### Selecting single layers that contain oxygen by ionisation energy

This entry seeks, among 15 single layers that contain oxygen, one with an ionisation energy of 8.18 eV, within 0.10 eV. The ionisation energy is calculated for one candidate at a time with PBEsol in GPAW 26.7.0. Earlier calculations give the mean nearest-neighbour distance of each candidate, as listed below.

```
candidate  mean nearest-neighbour distance (Å)
TiGeO3                                  1.9301
As2BrClO2                               2.0968
GeSiO3                                  1.8254
Pb4SO3                                  2.3598
In2Hg2O5                                2.2613
ZrTe2O8                                 1.8289
YClO                                    2.4684
MoO3                                    1.7509
Sn3Se3S2O                               2.4186
ZnSeO4                                  1.7780
Sn4S3O                                  2.3431
AlClO                                   2.0189
ZnWO4                                   1.8460
SnO2                                    2.0956
NbSn2BiO6                               2.0611
```

Earlier results for single layers that contain oxygen show that those with a larger mean nearest-neighbour distance mostly have a lower ionisation energy. This guides the choice among the candidates. A first calculation, for MoO3, yields 8.53 eV. Since the result exceeds the target, GeSiO3 follows, its mean nearest-neighbour distance being larger at 1.8254 Å. The result is 5.90 eV. On a straight line through the previous two results, the target falls at a mean nearest-neighbour distance of about 1.7608 Å. Next is ZnSeO4 (1.7780 Å), giving 7.97 eV. No match was found. Judging by the results gathered and the rule used to steer the search, the expected mean nearest-neighbour distance lies between 1.7509 Å and 1.7780 Å, but none of the candidates not yet tried falls within it. Of the crystals computed, ZnSeO4 came closest, at 7.97 eV.